We search 9 crystals of space group P2/m for one with a volume per atom of 17.9 Å³ (to within 0.6 Å³), calculating candidates one by one with PET-OMat-S in UPET 0.3.1.

The mean atomic mass is already known for each candidate and is listed below.

| candidate | mean atomic mass (u) |
|---|---|
| Ge2Sn4Se3S3 | 79 |
| FeCoSb4 | 100 |
| MgReS4 | 56 |
| Zr4Si3Ge | 65 |
| HfTiNb2N4 | 59 |
| TiNi2RuSi8 | 41 |
| HfCr2AlN4 | 46 |
| Gd2Fe3Ru3Si4 | 75 |
| Ge3Sn | 84 |

In earlier results for crystals of space group P2/m, candidates with a higher mean atomic mass were mostly those with a larger volume per atom. This informs which one we try next.

We start with Ge3Sn, which gives 27.0 Å³.

The value is above the target. The next candidate should have a lower mean atomic mass. MgReS4 has 56 u, and it gives 17.9 Å³.

With this result the crystal meets the target of 17.9 Å³, and we stop after two runs.